### Finding the biaxial strain in the (0001) plane that gives Ti2AlN (P6_3/mmc) a wanted electron mean free path at 300 K

At which biaxial strain in the (0001) plane does the electron mean free path at 300 K of Ti2AlN (P6_3/mmc) reach 8.70 nm, within 0.07 nm? We answer this with PBEsol calculations in the unnamed plane-wave code. Keep in mind that runs can be done at -2.4, -1.2, 0, +1.2 and +2.4 % and nowhere in between.

We start at -1.2 % and get 9.27 nm. The value is too high. With only one run we cannot yet tell which direction lowers it, so a second run follows at 0 %: 8.69 nm. The result is within the tolerance, so no more runs are needed. The search took two runs. Between the runs, exactly 8.70 nm would lie at about -0.02 %, by interpolation.